Locating a prescribed substitution energy among silver-doped crystals

Among 11 silver-doped crystals, a crystal is sought whose substitution energy lies within 0.20 eV of 4.60 eV. The substitution energy is obtained candidate by candidate from PBEsol calculations in VASP.

For each candidate, the distance to the site's neighbours has been determined in earlier calculations. These values are as follows.

```
candidate     crystal structure                      defect  mean distance to neighbours (Å)
MgZnSe2                   I-42d  Ag-doped, cell of 32 atoms                           2.5848
Au2P3                      C2/m  Ag-doped, cell of 30 atoms                           2.3732
NiPd2PtSi2                P-4m2  Ag-doped, cell of 24 atoms                           2.6725
SiGeO4                   C222_1  Ag-doped, cell of 24 atoms                           1.9501
TlCu2Te2                 I4/mmm  Ag-doped, cell of 25 atoms                           2.7831
Mg3MoN4                  Pmn2_1  Ag-doped, cell of 32 atoms                           2.2314
In                          fcc  Ag-doped, cell of 27 atoms                           3.2248
Cd5TeSe4                   Imm2  Ag-doped, cell of 30 atoms                           2.5913
Ba2LaTaCu2O8             P4/mmm  Ag-doped, cell of 28 atoms                           2.1037
Ti2Cu                    I4/mmm  Ag-doped, cell of 27 atoms                           2.7795
BaMg2P2                   P-3m1  Ag-doped, cell of 30 atoms                           2.6392
```

Within silver-doped crystals, earlier results suggest that the substitution energy is mostly lower where the distance to the site's neighbours is larger. The candidates are chosen with this in mind.

The first candidate is Ag-doped TlCu2Te2, whose substitution energy comes out as 0.16 eV. Since the value falls short of the target, the next candidate was chosen with a smaller distance to the site's neighbours. This is Ag-doped Mg3MoN4, at 2.2314 Å, and the result was 4.62 eV. As this agrees with the target of 4.60 eV, the crystal in question is the one sought, found after two runs.